**Adjusting biaxial strain in the (001) plane to reach a target Fermi velocity in Pt3Rh (Cu3Au type)**

To find the biaxial strain in the (001) plane at which Pt3Rh (Cu3Au type) has a Fermi velocity of 3.368 ×10⁵ m/s within 0.002 ×10⁵ m/s, runs at several settings are calculated with LAK in VASP 6.6.1. Calculations are available only at -1.2, 0, +1.2 and +2.4 %.

At 0 %, the first calculation gives 3.362 ×10⁵ m/s. Too low so far. A second run at +2.4 % is needed to see which way to go, and it gives 3.219 ×10⁵ m/s. Since the value moved away from the target, a run on the other side is made at -1.2 %. It yields 3.368 ×10⁵ m/s. The target is reached within the tolerance, and the search finishes here.